Among 10 crystals that contain yttrium, the aim was to find one with a longitudinal speed of sound of 6.12 km/s within 0.10 km/s. The longitudinal speed of sound was calculated for one candidate at a time with SevenNet-0 in SevenNet. Previously calculated values of the volume per atom for the candidates are summarised below.

\begin{tabular}{lrr}
\hline
candidate & structure & volume per atom (Å³) \\
\hline
YAlO3 & R3m & 12.133 \\
Y3InP4 & Pm-3m & 22.858 \\
YAlIn2N4 & Cmmm & 12.313 \\
YCrO3 & R3c & 11.590 \\
YScSi2O7 & C2/c & 12.664 \\
Y3NbO7 & Cmmm & 13.912 \\
Y3InPN3 & P4/mmm & 16.823 \\
Y3Sc2InN6 & Cm & 13.443 \\
YFeNiPt3 & P-6m2 & 17.022 \\
Na3Y3Se2S4 & P-1 & 24.093 \\
\hline
\end{tabular}

Earlier results for crystals that contain yttrium showed that those with a larger volume per atom mostly had a lower longitudinal speed of sound. This guided the choice of candidates. The initial candidate, YScSi2O7, gave a longitudinal speed of sound of 7.89 km/s. The value was above the target. A crystal with a larger volume per atom, YFeNiPt3 at 17.022 Å³, was calculated next and yielded 4.05 km/s. From the last two results, a straight line indicated a volume per atom of about 14.673 Å³. Of the crystals not yet calculated, Y3NbO7 (13.912 Å³) was closest and gave 6.96 km/s. Since the value exceeded the target, the next candidate had a larger volume per atom. This was Y3InPN3 (16.823 Å³), which gave 5.99 km/s. No further candidate was calculated. Taken together, the results and the search rule indicated volume per atom between 13.912 Å³ and 16.823 Å³ for the wanted crystal, yet no untried candidate had a value there. Of all the results, that of Y3InPN3 came closest, with 5.99 km/s.